### Searching among crystals that contain titanium for a chosen density

This study searches among 13 crystals that contain titanium for one with a density of 5.3 g/cm³, to within 0.2 g/cm³, calculating candidates one by one with MACE-MPA-0 in MACE 0.3.16.

The following table lists the candidates together with their known mean atomic mass.

| candidate | structure | mean atomic mass (u) |
|---|---|---|
| HfTiGe2O8 | Cm | 41.6 |
| TiNiCu6 | Pmm2 | 61.0 |
| Ti2W3SiC6 | P-62m | 62.3 |
| ZrTiCu2 | P4mm | 66.5 |
| Ti2Ta2NbC5 | R3m | 61.1 |
| Ti3GeO8 | Cmmm | 28.7 |
| TiNb3Ru8 | P-4m2 | 94.6 |
| Ti4SN4O | Cm | 29.6 |
| TiAu | WC type | 122.4 |
| Sr4TiNb2PbO12 | P4/mmm | 49.2 |
| SrTi2SnO6 | Fm-3m | 39.8 |
| Nd2TiAlO6 | P4/mmm | 45.9 |
| Hf2Ti2VN5 | C2/m | 57.4 |

Previous work on crystals that contain titanium indicates that a higher mean atomic mass usually accompanies a higher density. This relation helps decide which candidate to try next. For Ti4SN4O, the first candidate, the result is 2.8 g/cm³. To raise the value toward the target, we move to a higher mean atomic mass with Hf2Ti2VN5, whose mean atomic mass is 57.4 u. Its result is 9.1 g/cm³. A straight line through the last two results puts the target at a mean atomic mass of about 40.6 u. Of the crystals left, SrTi2SnO6 comes nearest (39.8 u), and it gives 5.4 g/cm³. That value is close enough to the target of 5.3 g/cm³, so this crystal is the one sought.